### Tuning the volume per atom of Pt (fcc) through the share of Pt replaced by Ir

For Pt (fcc), the goal is a volume per atom of 14.95 Å³ within 0.05 Å³, and PBEsol calculations in Quantum ESPRESSO are used to find the share of Pt replaced by Ir that achieves it. Because the runs could be performed only at 0, 25, 50, 75 and 100 %, the search for the wanted value is restricted to these settings.

At 100 %, the initial run gives 14.05 Å³. With the first run at a limit of the range and its value too low, the search could move in one direction only. It turned next to 50 %, and the result was 14.51 Å³.

A straight line through the last two runs reaches the target at about 2 %. The nearest available setting is 0 %, which gives 14.97 Å³. The value is therefore acceptable, and the search concludes after three runs in total.